## Searching crystals that contain selenium for a given c-axis lattice thermal conductivity at 300 K

The c-axis lattice thermal conductivity at 300 K is to be 11.1 W/(m K), within 0.6 W/(m K), for one of 14 crystals that contain selenium. Candidates are calculated singly with r2SCAN, using the unnamed code.

The mean atomic mass, already known for each candidate, is listed below.

```
candidate	mean atomic mass (u)
MgCd3Te2Se2 (P3m1)	96.83
Zn3CdSeS3 (R3m)	60.46
Cu2ZnSnSe4 (I-4)	78.38
Zn3BeSeS3 (R3m)	47.54
Zn3CdSe4 (P-4m2)	78.05
Zn2SeS (I-42d)	60.45
InCuSe2 (I-42d)	84.08
InCuSe2 (P-4m2)	84.08
Zn3Se2S (P3m1)	64.36
ZnCd4Te3Se2 (R3m)	105.58
InCd2AgSe4 (I-42m)	95.42
Cu2AgPSe4 (I-42m)	72.73
ZnCd5Se6 (P3m1)	91.77
Zn3HgSeS3 (R3m)	71.49
```

Earlier results suggest that, for crystals that contain selenium, a higher mean atomic mass usually comes with a lower c-axis lattice thermal conductivity at 300 K, so we choose accordingly.

1. The calculation for Zn2SeS, taken first, gives 18.9 W/(m K).
2. Too high. We therefore take InCuSe2 (I-42d), whose mean atomic mass is higher (84.08 u), and obtain 7.8 W/(m K).
3. The linear estimate for the mean atomic mass is about 77.05 u. The nearest candidate left is Zn3CdSe4 (78.05 u), giving 6.1 W/(m K).
4. For Zn3CdSe4 the value moved the wrong way, so the mean atomic mass is clearly not the only factor. The search carries on. Since the value falls short of the target, we choose a lower mean atomic mass: Zn3Se2S (64.36 u), which gives 10.9 W/(m K).

This is the crystal we were looking for, so the search ends here.